# Pressure as a means of setting the lattice parameter c of RbPbI2Br (Pmmm)

Using GPAW at the PBEsol level, we search for the pressure at which the lattice parameter c of RbPbI2Br (Pmmm) equals 8.21 Å within 0.01 Å. Runs could be performed exclusively at 0, 1.5, 3 and 6 GPa, and no intermediate settings were considered.

The first run, at 0 GPa, gives 8.31 Å. The current value is too high. As pressure usually shortens the lattice parameters, the appropriate next setting is 1.5 GPa, for which the calculation returned 8.21 Å. The value thus meets the target of 8.21 Å within the stated tolerance, and the search ends here after two runs.